# Tuning the density of TaWCN (Cm) through the strain along [010] under uniaxial stress

For TaWCN (Cm), the goal is a density of 14.685 g/cm³ within 0.010 g/cm³, and SevenNet-0 calculations in SevenNet are used to find the strain along [010] under uniaxial stress that achieves it. Only the settings 0, +1.5, +3 and +4.5 % were available for the calculations, and any answer must be drawn from them.

The search opens with a run at 0 %, which gives 14.772 g/cm³. The value so far was too high. Because stretching a crystal usually lowers its density, the next run used +3 %, which gave 14.592 g/cm³. A straight line through the last two runs reaches the target at about +1.4 %. The nearest available setting is +1.5 %, which gives 14.680 g/cm³. The result falls within the tolerance, which ends the search after three runs.

The table below lists every run described above, in the order in which it was made.

| strain (%) | density (g/cm³) |
|---|---|
| 0 | 14.772 |
| 3 | 14.592 |
| 1.5 | 14.680 |